We sought the biaxial strain in its plane at which the ionisation energy of Sb2S3 (single layer) reaches 6.19 eV within 0.01 eV, using HSE06@PBE calculations in GPAW 26.7.0. Structural relaxation had been carried out beforehand using PBE. Calculations are available only at the following settings: 0, +0.8, +1.6 and +2.4 %.

The first run, at 0 %, gives 6.10 eV. A value below the target at the limiting setting restricted the search to the settings on the opposite side. Accordingly, +0.8 % was chosen for the second run, and it gave 6.15 eV. From a linear estimate based on the last two runs, the target should be reached near +1.44 %. The run at +1.6 %, the nearest available setting, gives 6.19 eV. This agrees with the target of 6.19 eV within the tolerance, and the search ends after three runs.